**A target lattice parameter a among crystals with the spinel structure**

Among 11 crystals with the spinel structure, one with a lattice parameter a of 9.33 Å, within 0.09 Å, is sought. Candidates are calculated one at a time with r2SCAN in the unnamed plane-wave code.

The known mean atomic masses of the candidates are listed below.

| candidate | mean atomic mass (u) |
|---|---|
| Cd2SnO4 | 58.2 |
| Cr2FeO4 | 32.0 |
| MnIn2O4 | 49.8 |
| In2CdO4 | 58.0 |
| Zn2SiO4 | 31.8 |
| MgAl2O4 | 20.3 |
| Cr2FeS4 | 41.2 |
| Cr2FeSe4 | 68.0 |
| Cr2FeTe4 | 95.7 |
| FeAl2O4 | 24.8 |
| CoNi2S4 | 43.5 |

Within crystals with the spinel structure, mean atomic mass and lattice parameter a mostly rise together in earlier results, with a higher mean atomic mass giving a larger lattice parameter a. This guides which candidate comes next.

1. Calculated first, Cr2FeSe4 gives a lattice parameter a of 10.50 Å.
2. The result is too high. Next is CoNi2S4, whose mean atomic mass is lower at 43.5 u, and it gives 9.33 Å.

This crystal meets the target within the tolerance, which ends the search.